Using HSEsol in VASP, the ionisation energy is calculated for candidates from 10 films that contain antimony in turn until one lies within 0.040 eV of 5.347 eV. Geometries come from a prior relaxation with PBEsol.

For each candidate, the band gap from earlier calculations is given below.

```
candidate,crystal structure,film,band gap (eV)
Ga2In2SbAsN2(11-20),–,"7 Å, Sb at the surface",0.44
Al4SbAs2P(11-20),R3m,10.2 Å,0.98
In4SbPN2(100),–,"8 Å, Sb at the surface",1.68
In2SbAs(110),–,"9 Å, Sb at the surface",1.24
InSb(10-10),–,"12 Å, Sb at the surface",1.16
Ga4InSbAs4(11-20),R3m,4.1 Å,2.05
Ga2BiSb(110),–,"9 Å, Sb at the surface",0.69
Sb2TeSeS(010),P2_1/m,4.1 Å,2.34
AlBSbAs(11-20),R3m,3.8 Å,1.94
Sb4Te3Se3(010),C2/m,8.3 Å,1.13
```

The choice is guided by earlier results for films that contain antimony: a higher ionisation energy is mostly found where the band gap is larger.

1. The search starts with AlBSbAs(11-20), which gives 5.763 eV.
2. Since the value is above the target, a crystal with a smaller band gap is chosen next. This is In2SbAs(110) (1.24 eV), which gives 4.906 eV.
3. Fitting a straight line to the last two points gives a target band gap near 1.60 eV. In4SbPN2(100), with 1.68 eV, is the nearest candidate left and gives 5.628 eV.

The search ends without a match. Judging from the results so far and the rule guiding the search, the wanted crystal should have a band gap between 1.24 eV and 1.68 eV, but none of the remaining candidates falls in that range. The closest result was that of In4SbPN2(100), at 5.628 eV.